**Tuning the volume per atom of KLaTe2 (R-3m) by strain along [1-100] under uniaxial stress**

Target: a volume per atom of 37.235 Å³ (within 0.020 Å³) for KLaTe2 (R-3m). The strain along [1-100] under uniaxial stress is varied and each setting is calculated with PBEsol in Quantum ESPRESSO. The entries for this crystal cover -3, -2, -1 and 0 % and no other settings.

A first calculation at -1 % yields 37.391 Å³. The last result is too high. As stretching a crystal usually gives it more volume, the next candidate is -3 %, whose run gives 37.102 Å³. A straight line through the last two runs reaches the target at about -2.1 %. The nearest available setting, -2 %, gives 37.242 Å³. With this run the target of 37.235 Å³ is reached within the tolerance, after three runs in all.